At what share of Ni replaced by Al does the lattice parameter b of BaNiO2 (Cmcm) reach 9.240 Å, to within 0.005 Å? We answer this with calculations using HSE06 in the unnamed code. Calculations can only be run at the following settings: 0, 6.25, 12.5 and 25 %.

We start at 12.5 %, which gives 9.201 Å. This is too low. With only one run it is not clear which way to go, so a second run is made at 0 %. It gives 9.143 Å. From a straight line through the two most recent points, the target lies near 20.9 %. At 25 %, the nearest available setting, the result is 9.243 Å. The target of 9.240 Å is met within the tolerance, and the search ends here.